# Searching films with (10-10) faces for a wanted value of surface energy

We searched among 8 films with (10-10) faces for one with a surface energy of 0.855 J/m², within 0.050 J/m², calculating the surface energy of one candidate at a time with HSE06 in the unnamed plane-wave code. Before the search, we gathered the mean nearest-neighbour distance of each candidate from earlier calculations:

| candidate | crystal structure | film | mean nearest-neighbour distance (Å) |
|---|---|---|---|
| CsIBr2(10-10) | R-3m | 11.1 Å | 2.95 |
| AlCuO2(10-10) | P6_3/mmc | 7.4 Å | 1.85 |
| ZrGe2O6(10-10) | P-31m | 12.7 Å | 1.86 |
| K2Ge2Pb2O7(10-10) | P-3 | 10.0 Å | 1.95 |
| AlAgO2(10-10) | P6_3/mmc | 12.5 Å | 1.94 |
| Mg3N2(10-10) | P6_3/mmc | 9.0 Å | 2.04 |
| SrNiO3(10-10) | P6_3mc | 13.9 Å | 1.99 |
| In2S3(10-10) | R-3c | 5.7 Å | 2.42 |

The choice was guided by earlier results for films with (10-10) faces: among them, a larger mean nearest-neighbour distance mostly came with a lower surface energy.

Starting with AlCuO2(10-10), we found a surface energy of 0.959 J/m².

Being too high, the result led to the choice of AlAgO2(10-10), a crystal with a larger mean nearest-neighbour distance of 1.94 Å, which yielded 0.824 J/m².

The result was within the tolerance of the target, which identified this crystal as the one sought.